The longitudinal speed of sound of In2O3 (R-3c) depends on the share of In replaced by Sc. Target: 6.88 km/s, tolerance 0.10 km/s. Each run is a MACE-MPA-0 calculation in MACE. Runs are possible at 0, 25, 50, 75 and 100 % only.

We begin at 100 % and get 8.46 km/s. Run one was made at an extreme setting and came out too high. That leaves settings on one side only. 75 % is next, with a result of 7.55 km/s. By a straight line through the last two results, the target lies at about 57 %. Closest setting: 50 %. It gives 6.86 km/s. This is within the tolerance. The search ends after three runs.

The runs above are summarized in the table below, oldest first.

| share replaced (%) | longitudinal speed of sound (km/s) |
|---|---|
| 100 | 8.46 |
| 75 | 7.55 |
| 50 | 6.86 |